This part of the data set asks which of 15 crystals that contain vanadium has a formation energy of -0.3165 eV/atom, within 0.0400 eV/atom. The formation energy is calculated for one candidate at a time with PBEsol in SIESTA.

Listed below is the volume per atom for each candidate, known from calculations carried out earlier.

| candidate | structure | volume per atom (Å³) |
|---|---|---|
| V4Si3Ge | Pmmm | 13.06 |
| V3In3N8 | Pm | 14.68 |
| TiVC2 | Fd-3m | 9.33 |
| V2RuW | Heusler | 13.71 |
| VWN2 | C2/c | 9.30 |
| HfVSiC | R3m | 13.34 |
| VHI | P6_3/mmc | 22.61 |
| V6GaPb | Pm-3 | 14.45 |
| NbV2Zn | Ama2 | 14.26 |
| TaVTe4 | P2/m | 25.10 |
| VCr | CsCl type | 11.99 |
| TiVC2 | R-3m | 9.33 |
| K3VBi2O9 | P4/mmm | 14.27 |
| V2In | I4/mmm | 15.73 |
| V2AsC | P6_3/mmc | 11.71 |

Within crystals that contain vanadium, previous results show a link between the two properties: a larger volume per atom mostly means a higher formation energy. The next candidate is chosen with this in mind.

The first candidate is VWN2, and its formation energy comes out as -1.0747 eV/atom.

Too low, so the next choice is V2In, whose volume per atom is larger (15.73 Å³). The result is 0.0299 eV/atom.

Drawing a straight line through the last two points gives a volume per atom of roughly 13.71 Å³ for the target, and the nearest remaining candidate, V2RuW (13.71 Å³), yields -0.2064 eV/atom.

By a linear estimate from the last two results, the target corresponds to a volume per atom near 12.77 Å³. The closest remaining candidate is V4Si3Ge (13.06 Å³), which yields -0.3218 eV/atom.

This crystal fits the search, and no further candidates are needed.